The task is to find the biaxial strain in the (001) plane that brings the strain normal to the plane of Al2NiCu (P4/mmm) to 3.8 %, within 0.3 %. Each run uses MACE-MPA-0 in MACE. Only the settings -2, -1, +1 and +2 % are available for this search.

Starting at -1 %, the calculation gives 1.7 %. The value so far is too low. Since a crystal that is stretched in a plane usually gets thinner across it, the search moves to -2 %, which gives 3.6 %. The value falls within the tolerance of the target, which ends the search.